How to find the biaxial strain in the (001) plane that gives Hf3Nb5N8 (Fmm2) a wanted volume per atom

Using PBEsol in VASP, we calculate the volume per atom of Hf3Nb5N8 (Fmm2) at several settings of the biaxial strain in the (001) plane, looking for the one that gives 11.174 Å³ within 0.040 Å³. Runs are available at -3, -1.5, 0, +1.5 and +3 % and at no other settings.

Our starting point is 0 %, which gives 10.743 Å³. A value that is too low can be corrected with some basic physics: stretching a crystal usually gives it more volume. So we move to +3 %. This gives 11.191 Å³. At +3 % we get 11.191 Å³, which meets the target. The search needed two runs.